Question: which of 10 films with (110) faces that contain sulfur has an electron affinity of 5.293 eV, within 0.090 eV? The electron affinity is calculated for one candidate at a time with r2SCAN in VASP. Structures used here had been relaxed beforehand with PBEsol. Below are the candidates with their band gap, obtained in earlier calculations.

```
candidate,crystal structure,film,band gap (eV)
AgGaS2(110),I-42d,12.0 Å,2.049
Pb3TeSeS(110),I4mm,9.3 Å,0.905
Si3SO5(110),–,"11 Å, S at the surface",3.530
Zr3Sn3Te2S10(110),–,"8 Å, Te at the surface",0.498
Pb2SeS(110),P4/mmm,6.0 Å,1.783
MgS(110),rock salt,20.1 Å,2.335
ZnS(110),zinc blende,9.5 Å,3.002
Hg2SeS(110),–,"9 Å, S at the surface",0.811
KHS(110),P2_1/m,9.5 Å,3.872
Sn7Se5S2(110),C2/m,8.1 Å,0.837
```

Among films with (110) faces that contain sulfur, a larger band gap has mostly gone with a smaller electron affinity in earlier results, and the search uses this as a guide. First up is KHS(110), at 0.943 eV. Next, Zr3Sn3Te2S10(110), picked for its smaller band gap of 0.498 eV because the last value was too low. It returns 5.309 eV. Target of 5.293 eV met. This crystal is the one the search was after.